### Target maximum atomic spin moment of MnSe (rock salt): search over the pressure

At which pressure does MnSe (rock salt) reach a maximum atomic spin moment of 4.053 μB, within 0.008 μB? This is answered with PBE calculations in the unnamed plane-wave code. Only the settings 0, 2, 4 and 6 GPa are available for calculation.

The first run, at 0 GPa, gives 4.164 μB.

At the starting setting, which lies at one end of the range, the value came out too high. All remaining candidates lie on one side of this setting. Of these, 2 GPa was run next. Its result is 4.121 μB.

A straight line through the last two runs reaches the target at about 5.2 GPa. The nearest available setting is 6 GPa, which gives 4.039 μB.

The target is bracketed by the runs at 2 GPa and 6 GPa. The run at 4 GPa yields 4.079 μB.

The search ends without a setting that meets the tolerance. The two neighbouring settings 4 GPa and 6 GPa bracket the target of 4.053 μB. Their results both lie outside the tolerance. The closest result is 4.039 μB, obtained with 6 GPa. Interpolating linearly between them gives about 5.3 GPa.